At which share of Pt replaced by Au does the longitudinal speed of sound of Pt (fcc) reach 3.278 km/s, within 0.040 km/s? Calculations with EAM in LAMMPS 22 Jul 2025 answer this. The data set covers 0, 12.5, 50, 75 and 100 % and no other settings.

The first run, at 12.5 %, gives 3.984 km/s. Too high. A single run gives no direction, so we try 0 %. The result is 4.111 km/s. A linear estimate places the target at about 82 %. So the next run is at 75 %, which gives 3.367 km/s. Still short of the target. We continue in the same direction to 100 %, which gives 3.253 km/s. This matches the target of 3.278 km/s within the tolerance. The search stops after four runs. By interpolation between the runs, the value 3.278 km/s lies at about 94.5 %.